Target: a surface energy of 1.198 J/m² for AgP2 (P2_1/c), within 0.002 J/m². To get there, the thickness of a film with (001) faces is changed and each run is calculated in MACE with MACE-MPA-0+D3(BJ). Runs can be done only at 3.6, 7.1, 10.7 and 14.2 Å.

First run at 7.1 Å: 1.163 J/m².

Too low so far, and one run does not show which way to go. A second run at 14.2 Å gives 1.202 J/m².

Results at 7.1 Å and 14.2 Å lie on either side of the target. Next, 10.7 Å: 1.198 J/m².

That is within the tolerance of the target, so the search stops here.

Below are the runs, in the order they were done.

| thickness (Å) | surface energy (J/m²) |
|---|---|
| 7.1 | 1.163 |
| 14.2 | 1.202 |
| 10.7 | 1.198 |